The target is a volume per atom of 33.998 Å³ ± 0.050 Å³ for CdTe (zinc blende). The required biaxial strain in the (001) plane is found from Stillinger-Weber runs in LAMMPS 22 Jul 2025. Calculations are available only at -3, -2, -1 and 0 %.

The run at −3 % returns 32.955 Å³. The result so far is too low. Given that stretching a crystal usually gives it more volume, −2 % is run next and yields 33.301 Å³. Linear estimation puts the target at about 0.0 %. The nearest setting available is 0 %, giving 33.981 Å³. This satisfies the tolerance, and the search is complete after three runs.